The question addressed here is at which share of C replaced by Si the lattice parameter c of C (P6_3/mmc) reaches 12.122 Å, within 0.200 Å, and it is answered by PBE calculations in GPAW. Calculations are available only at 0, 37.5, 62.5, 87.5 and 100 %, so the answer can be given only in terms of these settings.

At 0 %, the initial run produces 8.296 Å. The opening run used a setting at the limit of the range, and its value turned out to be too low. This left only one side of the range open, so the search moved on to 62.5 %, where the value was 11.129 Å. The last two runs, joined by a straight line, suggest that the target lies at about 84 %. The next run therefore uses 87.5 %, the nearest setting available, and gives 12.230 Å. This lies within the tolerance of the target, and the search therefore ends here.